**Picking from point defects in crystals that contain nitrogen the crystal closest to a target substitution energy**

We look among 15 point defects in crystals that contain nitrogen for one whose substitution energy is 2.4 eV, to within 0.2 eV. Each candidate is calculated separately with PBEsol in VASP 6.6.1. Earlier calculations give the change in volume per atom for each candidate, as follows.

```
candidate,crystal structure,defect,change in volume (%)
YScN2,P4/mmm,"C-doped, cell of 32 atoms",0.652
AlN,wurtzite,"O-doped, +0.75% biaxial strain in the (0001) plane, cell of 36 atoms",0.677
TaNbCN,P3m1,"Se-doped, cell of 36 atoms",3.383
Sc3InN4,P4/mmm,"Pb-doped, cell of 32 atoms",1.585
TiVCN,R3m,"Nb-doped, cell of 28 atoms",1.205
ZrHfN2,P4/mmm,"Ta-doped, −0.8% biaxial strain in the (001) plane, cell of 32 atoms",-0.419
HgSiN2,R3m,"In-doped, cell of 28 atoms",3.061
Al2GaInN4,Pm,"Sn-doped, cell of 32 atoms",2.705
ScAlGa2N4,P-42m,"Cd-doped, cell of 32 atoms",2.580
Ti2Nb2CN3,Pmmm,"Sn-doped, cell of 32 atoms",2.410
Sc3Al2N5,R-3m,"Sn-doped, cell of 40 atoms",1.795
Ti4Al2CN,P-3m1,"Si-doped, cell of 32 atoms",-1.053
Ta2NbN3,P-6,"Hf-doped, cell of 36 atoms",0.334
Li4NF,I4_1/a,"O-doped, cell of 48 atoms",0.787
NbN,WC type,"O-doped, cell of 36 atoms",0.106
```

In earlier results for point defects in crystals that contain nitrogen, change in volume per atom and substitution energy mostly rise together: a larger change in volume per atom, a higher substitution energy. That tells us where to look.

We start with O-doped NbN, which gives -1.0 eV.

The result is below the target, so we move to a larger change in volume per atom. Sn-doped Sc3Al2N5 has 1.795 % and gives 3.4 eV.

The last two results, on a straight line, point to a change in volume per atom of about 1.411 %. Pb-doped Sc3InN4 is closest with 1.585 % and gives 2.2 eV.

This is the crystal that was sought, with a value matching 2.4 eV.